Locating a target defect formation energy among zinc vacancies

One candidate at a time, the defect formation energy of 11 zinc vacancies is calculated with SevenNet-0 in SevenNet 0.13.0 until one lies within 0.200 eV of 4.146 eV.

Listed below is the outward shift of the neighbours of every candidate, as obtained in earlier calculations.

| candidate | crystal structure | defect | mean outward shift of neighbours (Å) |
|---|---|---|---|
| MgZnO2 | P3m1 | Zn vacancy, cell of 35 atoms | 0.278 |
| Zn | hcp | Zn vacancy, cell of 35 atoms | -0.074 |
| ZnGeAsP | R3m | Zn vacancy, cell of 27 atoms | -0.288 |
| ZnAu | CsCl type | Zn vacancy, cell of 31 atoms | -0.102 |
| Zn5CdTeSe5 | Cm | Zn vacancy (site 3 of 5), cell of 35 atoms | -0.072 |
| Mg2Zn2CdO5 | R3m | Zn vacancy (site 1 of 2), cell of 29 atoms | 0.341 |
| ZnCuO2 | P3m1 | Zn vacancy, cell of 35 atoms | 0.246 |
| ScZn3GaO6 | R3m | Zn vacancy (site 3 of 3), cell of 32 atoms | 0.326 |
| Zn2Hg2SeS3 | P3m1 | Zn vacancy (site 2 of 2), cell of 31 atoms | -0.011 |
| LuZnCuAs2 | P3m1 | Zn vacancy, cell of 29 atoms | -0.052 |
| LiZn2Ru | Heusler | Zn vacancy, cell of 31 atoms | -0.107 |

The choice draws on earlier results for zinc vacancies: those with a larger outward shift of the neighbours mostly show a higher defect formation energy. The search opens with the Zn vacancy in ZnAu, which gives -0.088 eV. Too low. Next comes the Zn vacancy in Mg2Zn2CdO5, whose outward shift of the neighbours is larger, at 0.341 Å, and its result is 5.291 eV. A straight line through the last two results puts the target at an outward shift of the neighbours of about 0.247 Å. Of those left, the Zn vacancy in ZnCuO2 comes nearest (0.246 Å), and it gives 3.812 eV. According to a straight line through the last two points, an outward shift of the neighbours of about 0.267 Å should meet the target. The closest remaining choice, the Zn vacancy in MgZnO2 at 0.278 Å, gives 5.287 eV. After four runs, the screen ends without a match. Going by the results so far and the rule that guided the search, the wanted crystal should have an outward shift of the neighbours between 0.246 Å and 0.278 Å, yet none of the untried candidates falls in that range. The closest result was that of the Zn vacancy in ZnCuO2, with 3.812 eV.